For Zr3Si3N8 (P-6), the biaxial strain in the (0001) plane is sought at which the volume per atom equals 13.748 Å³ to within 0.030 Å³. The runs were made in UPET 0.3.1 with PET-MAD-S 1.6. The choice of setting is confined to -1.6, -0.8, 0, +0.8 and +1.6 %, as runs cannot be performed anywhere else.

A first run was made at 0 %, giving 13.566 Å³.
Because stretching a crystal usually gives it more volume, a value that is too low indicates on which side the next setting should lie. The run is therefore made with +1.6 %. It gives 13.897 Å³.
The linear estimate based on the last two runs is about +0.88 %. Since +0.8 % is the nearest available setting, it was chosen, giving 13.730 Å³.
The tolerance is met, so the search is ended here.